## Finding the biaxial strain in the (001) plane that gives KTaO3 (cubic perovskite) the wanted minimum direct gap

This page tracks a search: what biaxial strain in the (001) plane brings the minimum direct gap of KTaO3 (cubic perovskite) to 3.701 eV, to within 0.010 eV? The calculations use G0W0@PBE in VASP. We relax the crystal structures with PBE before these calculations. Only -2, -1, 0, +1 and +2 % are available as settings for the runs.

At 0 %, the first calculation yields 3.864 eV. The value is too high. With only one run we cannot tell the direction, so a second run at +1 % follows and gives 3.781 eV.

A straight line through the last two points meets the target at roughly +2.0 %. At +2 %, the nearest setting, we get 3.706 eV. That is within the tolerance, so no further runs are needed.